# Volume per atom of YTaO4 (P2/c) as a function of pressure

For YTaO4 (P2/c), the pressure is sought that gives a volume per atom of 11.38 Å³ to within 0.05 Å³. Each setting is evaluated with SevenNet-0+D3(BJ) in SevenNet 0.13.0. Calculations are available only at 0, 5, 10 and 15 GPa, so the question can be answered only for these settings.

The first run, at 0 GPa, gives 12.41 Å³. Given that pressure lowers the volume per atom, and that the present value is too high, the setting 5 GPa follows. Its result is 12.00 Å³. The direction of the last step was correct, but the target was not reached. Continuing to 10 GPa gives 11.67 Å³. Drawing a straight line through the two most recent results puts the target near 14.4 GPa. The closest setting that can be used, 15 GPa, yields 11.38 Å³. In total four runs were needed, as this result falls within the tolerance.